Finding the biaxial strain in the (001) plane that gives Nb2O5 (Pmmn) a chosen mean nearest-neighbour distance

The aim is to find the biaxial strain in the (001) plane at which Nb2O5 (Pmmn) has a mean nearest-neighbour distance of 1.9043 Å, to within 0.0020 Å. Each trial setting is calculated with SevenNet-l3i5 using SevenNet. Runs are available at -1.2, 0, +1.2 and +2.4 % and at no other settings.

The search opens with a run at 0 %, which gives 1.8814 Å. The value obtained so far is too low. Since stretching a crystal usually moves its atoms apart, the next run uses +2.4 %, which gives 1.9050 Å. The result is close enough to the target of 1.9043 Å, and no further runs are needed.